### Locating a prescribed effective hole mass within crystals with the rock-salt structure

Which of 11 crystals with the rock-salt structure has an effective hole mass of 0.446 mₑ, within 0.030 mₑ? The effective hole mass is calculated for one candidate at a time with PBE in VASP. Previous calculations supply the minimum direct gap for all candidates. They are listed below.

| candidate | minimum direct gap (eV) |
|---|---|
| NaCl | 5.0 |
| SrS | 3.0 |
| NaBr | 4.1 |
| GeTe | 0.4 |
| SrTe | 2.5 |
| YbS | 2.9 |
| CaO | 4.0 |
| YbSe | 2.8 |
| MgS | 3.6 |
| MgO | 4.5 |
| LiH | 3.0 |

The choice is guided by a trend seen in earlier results for crystals with the rock-salt structure. In these, the effective hole mass is mostly larger where the minimum direct gap is larger.

1. The first candidate is GeTe. Its effective hole mass comes out as 0.033 mₑ.
2. Too low a result points to a crystal with a larger minimum direct gap. The choice is SrTe, with 2.5 eV. It yields 0.352 mₑ.
3. The result falls short of the target. We therefore turn to YbSe, whose minimum direct gap of 2.8 eV is larger. Its value is 0.337 mₑ.
4. For YbSe, the value moved the wrong way. So the minimum direct gap does not decide the matter alone. The search proceeds. Since the value is too low, the next candidate should have a larger minimum direct gap. For LiH (3.0 eV), the result is 0.422 mₑ.

With this result the target is met within the tolerance. This crystal is the answer, and the search took four runs.